Screening crystals that contain lutetium for a target band gap

Among 11 crystals that contain lutetium, the search is for one with a band gap of 3.51 eV within 0.20 eV, using PBEsol calculations in GPAW, one candidate at a time.

The table below lists the formation energy for each candidate, taken from earlier calculations.

```
candidate            formation energy (eV/atom)
LuScO3 (P3m1)                           -3.5159
LuPtSn2 (P4/mmm)                        -0.6074
LuMgGa3In3 (P-4m2)                      -0.2108
Lu2Y2S3O3 (Pm)                          -2.8194
LuCoCuP2 (I-4m2)                        -0.8395
LuNi4As2 (P4_2/mnm)                     -0.6425
LuY2ScO6 (Cm)                           -3.5263
LuScF6 (P-3m1)                          -3.9090
Lu2VPO8 (I-4m2)                         -3.0054
Lu3Mn3Ga2Si (P-6)                       -0.3483
Lu2ScAlO6 (I4/m)                        -3.2987
```

In earlier results for crystals that contain lutetium, the band gap is mostly smaller where the formation energy is higher. This is used to choose the next candidate.

1. First in line is LuCoCuP2, whose band gap is 0.00 eV.
2. With the result too low, Lu2ScAlO6 is chosen for its lower formation energy of -3.2987 eV/atom. It yields 3.61 eV.

Here the search stops, since this crystal meets the target within the tolerance.